**Finding the uniaxial strain along z that gives ZnSe (zinc blende) a target pressure**

You vary the uniaxial strain along z for ZnSe (zinc blende) until its pressure comes to -1.83 GPa within 0.08 GPa. The calculations run in the unnamed plane-wave code with r2SCAN. Only the settings +0.5, +1, +1.5, +2, +2.5 and +3 % are available for runs.

Run one uses +2.5 % and returns -1.54 GPa. So far the result is too high. We know that stretching a crystal lowers the pressure in it. This tells us which side to search, and the next run uses +3 %, which gives -1.83 GPa. The value is within the tolerance, and the search ends after two runs.